# Volume per atom of crystals that contain mercury: search for a target value

To find which of 11 crystals that contain mercury has a volume per atom of 26.959 Å³ within 0.700 Å³, candidates are calculated singly with LDA in VASP 6.6.1. The mean atomic mass is already known for each candidate:

| candidate | structure | mean atomic mass (u) |
|---|---|---|
| Hg3TeS2 | P3m1 | 132.25 |
| ZnHg3Se2S2 | P3m1 | 111.15 |
| CoHgPd2O4 | C2/m | 67.04 |
| HgPb2H6 | I4/mmm | 69.00 |
| Hg4PbSe5 | Imm2 | 140.44 |
| LiHg3 | P6_3/mmc | 152.18 |
| Zn5Hg3S8 | Pm | 74.07 |
| MgHgSe2 | P-4m2 | 95.71 |
| Hg5TeSe4 | I-4m2 | 144.64 |
| Hg4TeSe2S | Amm2 | 140.00 |
| CdHgO2 | P4/nmm | 86.25 |

Earlier data on crystals that contain mercury show that the volume per atom is mostly larger where the mean atomic mass is higher. This holds for crystals that contain mercury and directs the search.

First, Hg4TeSe2S is calculated: 28.636 Å³. The target lies below this value, so Hg3TeS2, at a lower mean atomic mass of 132.25 u, is calculated next: 27.599 Å³. The search ends with this crystal, which meets the target of 26.959 Å³ after two runs.